The aim was to find the biaxial strain in the (001) plane at which the density of Ti5NbO12 (C2/m) reached 4.71 g/cm³, within 0.01 g/cm³. Calculations with PBEsol in VASP 6.6.1 were used to answer this. The workflow allowed runs at -2.4, -1.6, -0.8 and 0 % and at no other settings.

The search began at 0 %, which gave 4.57 g/cm³.

At this point the result was too low. It is known that stretching a crystal usually lowers its density. The search therefore moved to −0.8 %, which gave 4.61 g/cm³.

A straight line through the last two runs reached the target at about −2.80 %. The nearest setting available was −2.4 %, which gave 4.71 g/cm³.

With the result within the tolerance around the target of 4.71 g/cm³, the search was complete after three runs.